The strain along [0001] under uniaxial stress at which the mean nearest-neighbour distance of CoIr (R-3m) reaches 2.606 Å, within 0.004 Å, is determined from MACE-MPA-0 calculations performed with MACE 0.3.16. Only the settings -2.4, -1.2, 0, +1.2 and +2.4 % were accessible to the calculations.

A value of 2.595 Å results from the initial calculation at −1.2 %.

+1.2 % was tried next, because the value so far was too low and stretching a crystal usually moves its atoms apart. It gave 2.632 Å.

Linear estimation based on the last two runs gives a setting of about −0.5 %. The run at 0 %, the closest available, results in 2.613 Å.

No setting meets the tolerance. The neighbouring settings −1.2 % and 0 % give results either side of the target of 2.606 Å, but neither lies close enough. The nearer is 0 %, with 2.613 Å, and a straight line between the two results reaches 2.606 Å at about −0.5 %.